This part looks for a crystal among 9 crystals of space group I-4m2 that contain oxygen whose band gap is 0.934 eV, with a tolerance of 0.100 eV. Candidates are calculated one after the other with RPBE, using VASP.

The mean atomic mass of each candidate is already known and is listed in the table below.

```
candidate	mean atomic mass (u)
VGaSi2O8	25.40
ZrHfSi2O8	37.82
ScVSi2O8	23.34
ZrHfO4	55.62
ZrHfSiGeO8	41.54
VInSi2O8	29.16
YVSi2O8	27.00
Na2LaLuO4	52.98
ZrHfGe2O8	45.25
```

Previous results for crystals of space group I-4m2 that contain oxygen indicate that the band gap is mostly larger where the mean atomic mass is higher. This relation guided the search.

The first candidate is YVSi2O8, and its band gap comes out as 0.746 eV. Since the result is below the target, a crystal with a higher mean atomic mass is chosen next. This is VInSi2O8, whose mean atomic mass is 29.16 u, and it gives 0.975 eV. Since this lies within the tolerance, this crystal is the one being searched for.